The pressure is varied until the calculated mean nearest-neighbour distance of Ga2PN (P-4m2) comes within 0.0020 Å of 2.1027 Å. All runs use PBE in VASP. Calculations can be carried out only at the following settings: 0, 2, 4 and 8 GPa.

The initial run is made at 2 GPa and gives 2.1146 Å. At this stage the result was too high. It is known that pressure usually brings the atoms closer together. Accordingly, the search moved to 4 GPa, where the calculated value was 2.1024 Å. This satisfies the tolerance. In total the search comprised two runs.